Dependence of the band gap of ZrTi3O8 (Cm) on biaxial strain in the (100) plane

For ZrTi3O8 (Cm), the biaxial strain in the (100) plane is sought at which the band gap comes to 2.865 eV, with a tolerance of 0.006 eV. The runs are PBE calculations performed in GPAW 26.7.0. Within the present scheme, calculations are possible exclusively at -3, -2, -1 and 0 %.

The search begins at -2 %, where the value is 2.975 eV. This is too high, and a single run does not show in which direction to move. A second run is therefore made at -1 %, giving 2.927 eV. From a linear estimate based on the last two runs, the target lies at about +0.3 %. The next run is therefore made at 0 %, the nearest available setting, and gives 2.862 eV. The target, 2.865 eV, is thus reached within the tolerance after three runs.